The target is an electron affinity of 3.35 eV for YSc4N5 (I4/m), within 0.01 eV. We calculate with PBEsol in VASP 6.6.1 to locate the thickness of a film with (100) faces that gives it. Runs are available at 3.6, 7.2, 10.8 and 14.4 Å and at no other setting.

A first calculation at 3.6 Å gives 2.52 eV. With the first run at an end setting already too low, the search continues in the one direction left open. It tries 7.2 Å and obtains 2.95 eV.

Since the last step goes the right way but stops short, we move on to 10.8 Å and get 3.31 eV. The change points the right way but falls short. We go on to 14.4 Å and obtain 3.34 eV. The result lies within the tolerance, which ends the search after four runs.